## Matching a wanted cohesive energy within crystals that contain carbon

I looked for a crystal among 9 crystals that contain carbon whose cohesive energy is 4.95 eV/atom to within 0.01 eV/atom, computing one at a time with RPA@HF in VASP. Relaxation was done separately, with r2SCAN+rVV10.

The mean atomic mass is already known for each candidate:

```
candidate,mean atomic mass (u)
CO2 (Cmce),14.67
MgBeC4 (Cmmm),13.56
CO2 (rutile),14.67
CS2 (rutile),25.38
CO2 (P4_2/mnm),14.67
BeC2 (rutile),11.01
MgC2 (rutile),16.11
CO2 (Pbcn),14.67
Mg3BeC8 (Immm),14.83
```

The choice uses a trend from earlier results for crystals that contain carbon: where the mean atomic mass is higher, the cohesive energy is mostly lower. CO2 (Cmce) goes first and gives a cohesive energy of 5.19 eV/atom. Since the value is too high, the next candidate is Mg3BeC8, whose mean atomic mass is higher (14.83 u). Result: 4.95 eV/atom. That is the one, so no further candidates need to be checked.